## Finding the biaxial strain in the (010) plane at which Mn5FeSn2 (Amm2) reaches a target maximum atomic spin moment

Using CP2K at the LDA level, I search for the biaxial strain in the (010) plane that brings the maximum atomic spin moment of Mn5FeSn2 (Amm2) to 1.928 μB, with a tolerance of 0.020 μB. All structures were relaxed with PBE prior to the calculations reported here. The settings available to me were -2.4, -1.2, 0, +1.2 and +2.4 %, and I have no results in between.

My first run, at +1.2 %, gives 2.310 μB.

The value lies above the target. With only one point I cannot tell the direction, so I try -1.2 % next and obtain 1.984 μB.

The change was in the right direction yet too small. I move further, to -2.4 %, and obtain 1.924 μB.

I reach the target at -2.4 % with 1.924 μB, after three runs in total.

An interpolation between the runs places exactly 1.928 μB near -2.32 %.